## Finding the pressure that gives KCrF3 (cubic perovskite) the lattice parameter a we want

Here is how I looked for the pressure that brings the lattice parameter a of KCrF3 (cubic perovskite) to 4.0563 Å, within 0.0060 Å. All runs used PBEsol in VASP. The setup allows runs at 0, 2, 4, 6 and 8 GPa, but not at any other setting.

Starting at 0 GPa, the calculation gave 4.1232 Å.

With the current value too high, and given that pressure usually shortens the lattice parameters, the sensible next step was 4 GPa. It produced 4.0599 Å.

This lands close enough to the target of 4.0563 Å, and the search ended after two runs.